This section searches 8 crystals that contain indium for a band gap of 1.1 eV, with a tolerance of 0.1 eV. We compute the band gap of one candidate after another with r2SCAN in VASP. Earlier calculations give the mean nearest-neighbour distance of each candidate, as the following table lists.

\begin{tabular}{lrr}
\hline
candidate & structure & mean nearest-neighbour distance (Å) \\
\hline
Ga2InAs3 & I-4m2 & 2.50 \\
In5Ni2Ag2Bi & P3m1 & 2.77 \\
InAu & P-3m1 & 2.78 \\
GaIn2Sb2As & I-4m2 & 2.67 \\
Al2Ga3In5Sb10 & Pm & 2.72 \\
Al2InSbAs2 & I-4m2 & 2.55 \\
La3In & Cu3Au type & 3.59 \\
Ga4InP5 & I-4m2 & 2.38 \\
\hline
\end{tabular}

The choice of the next candidate follows a trend seen in earlier results for crystals that contain indium: a larger mean nearest-neighbour distance mostly comes with a smaller band gap.

1. A first calculation, for Ga4InP5, returns 1.7 eV.
2. This result is too high, so we turn to a crystal with a larger mean nearest-neighbour distance: Al2Ga3In5Sb10, whose mean nearest-neighbour distance is 2.72 Å. It gives 0.3 eV.
3. The last two results, joined by a straight line, point to a mean nearest-neighbour distance of about 2.53 Å. Of the candidates left, Al2InSbAs2 (2.55 Å) comes closest, and its calculation returns 1.1 eV.

Here the result agrees with the target of 1.1 eV, which identifies this crystal as the one sought.